## Finding the share of Ba replaced by Sr that gives Ba3Sc2S6 (I4/mmm) the lattice parameter a we want

For Ba3Sc2S6 (I4/mmm), we look for the share of Ba replaced by Sr that brings the lattice parameter a to 4.847 Å, within 0.003 Å. Each run uses PBEsol in VASP. The runs are limited to 0, 33.3, 66.7 and 100 %, and nothing in between.

At 100 %, our first calculation gives 4.830 Å.

Starting at an end of the range, we get a value that is too low. That leaves one direction to search in. 33.3 % comes next and gives 4.882 Å.

If we draw a straight line through the last two points, it reaches the target near 78 %. We run the closest available setting, 66.7 %, and get 4.847 Å.

At 66.7 % we get 4.847 Å, which meets the target of 4.847 Å, after three runs in all.

Here are all the runs we just went through, in the order we made them.

| share replaced (%) | a (Å) |
|---|---|
| 100 | 4.830 |
| 33.3 | 4.882 |
| 66.7 | 4.847 |